Calculations with HSE06@PBE in GPAW were used to find the thickness of a film with (110) faces at which SiS2 (I-42d) has a minimum direct gap of 3.373 eV, within 0.010 eV. All structures used here had first been relaxed with PBE. The settings at which runs are possible are limited to 6, 8, 10 and 12 Å.

A first run was made at 10 Å and gave 3.605 eV. Too high a value was obtained, and one run does not show which way to go. A second run at 12 Å gave 3.622 eV. Since the value moved away from the target, a run on the other side at 8 Å followed and gave 3.482 eV. Going further in the same direction, a run at 6 Å was made, giving 3.370 eV. This lies within the tolerance, and the search was stopped after four runs.